Finding the biaxial strain in the (0001) plane that gives WMoSe2S2 (P-6m2) a chosen in-plane stress

The aim here is to find the biaxial strain in the (0001) plane at which the in-plane stress of WMoSe2S2 (P-6m2) reaches 3.76 GPa, to within 0.80 GPa. This was done with calculations using PBE+D3(BJ) in GPAW. For this part of the report, the only settings that could be modelled were -3, -1.5, +1.5 and +3 %.

The first run, at -3 %, gives -8.77 GPa.

It is known that more stretching needs more tensile stress. As the result up to this point was too low, this pointed towards -1.5 %, which gave -4.13 GPa.

A linear estimate based on the last two runs gives about +1.1 %. The nearest available setting is +1.5 %, and there the result is 3.68 GPa.

The result is within the tolerance of the target, so the search finished after three runs.